Calculations with PBE+D3(BJ) in VASP 6.6.1 are used to find the biaxial strain in the (0001) plane for which Mo2Se3S (P-3m1) attains a density of 6.595 g/cm³, to within 0.020 g/cm³. The settings considered here are restricted to -1.5, -0.75, 0, +0.75 and +1.5 %.

The search is begun at −1.5 %, where 6.842 g/cm³ is found. It is known that stretching a crystal usually lowers its density. With the current value too high, the calculation was therefore repeated at −0.75 %, which yielded 6.759 g/cm³. A linear estimate from the last two runs places the target near +0.73 %. The closest setting available is +0.75 %, and it yields 6.598 g/cm³. This lies within the tolerance, and the search was concluded after three runs.